### Finding the biaxial strain in the (0001) plane that gives Rh3W (P6_3/mmc) a chosen strain normal to the plane

The question is which biaxial strain in the (0001) plane brings the strain normal to the plane of Rh3W (P6_3/mmc) to 0.79 %, within 0.20 %. Runs with SevenNet-l3i5 in SevenNet are used to find it. The search is restricted to -2, -1, +1 and +2 %, since runs are possible at these settings alone.

The initial setting is -2 %. It gives 1.75 %. It is known that a crystal that is stretched in a plane usually gets thinner across it. With the current value too high, this fixes the side on which the next setting lies. The run at +1 % gave -0.89 %.

Following a straight line through the two latest results, the target should lie near -0.9 %. The run is made at -1 % and yields 0.88 %. With this result, the target of 0.79 % is met within the tolerance. The search is complete.